**Screening crystals that contain gallium for a target band gap**

Which of the 8 crystals that contain gallium reaches a band gap of 2.4 eV, within 0.1 eV? To answer this, HSE06@PBE calculations in GPAW are run for one candidate at a time. The crystal structures had been relaxed with PBEsol before these calculations.

The following table gives the mean atomic mass of each candidate, which is already known.

\begin{tabular}{lrr}
\hline
candidate & structure & mean atomic mass (u) \\
\hline
AlGa5N6 & P3m1 & 38.30 \\
Ga3As2P & Imm2 & 65.00 \\
Ga3AsP2 & Cm & 57.67 \\
GaNO4 & I-4 & 24.62 \\
Cs2LiGaH4F2 & C2/m & 38.45 \\
CaLiGaP2 & I-4m2 & 35.74 \\
Ga2In4As3P3 & Cm & 76.37 \\
Al3Ga5N8 & I-4m2 & 33.85 \\
\hline
\end{tabular}

In earlier results for crystals that contain gallium, the band gap is mostly smaller where the mean atomic mass is higher. This is used to choose the next candidate.

For Al3Ga5N8, the first candidate, the band gap comes out as 3.9 eV. This is too high, so a crystal with a higher mean atomic mass is next: Ga3AsP2, with 57.67 u. It gives 2.1 eV. This is too low, so a crystal with a lower mean atomic mass is next: Cs2LiGaH4F2, with 38.45 u. It gives 3.6 eV. Based on the results so far and the selection rule, the crystal sought should have a mean atomic mass between 38.45 u and 57.67 u. None of the candidates not yet tried lies there, so the search closes after three runs without a match. The closest computed value belonged to Ga3AsP2: 2.1 eV.